**The biaxial strain in the (001) plane at which Al5Cu3Pt2 (P4/mmm) reaches a set density**

The target is a density of 8.62 g/cm³ for Al5Cu3Pt2 (P4/mmm), with a tolerance of 0.01 g/cm³. The setting varied is the biaxial strain in the (001) plane. Each run uses r2SCAN in the unnamed code. Calculations are available only at -1.5, -0.75, 0, +0.75 and +1.5 %.

At 0 %, the first run gives 8.74 g/cm³.

A result that is too high calls for a change of setting. The change is chosen because stretching a crystal usually lowers its density. +1.5 % is taken next. It yields 8.62 g/cm³. The result matches the target of 8.62 g/cm³ within the tolerance. No further run is needed.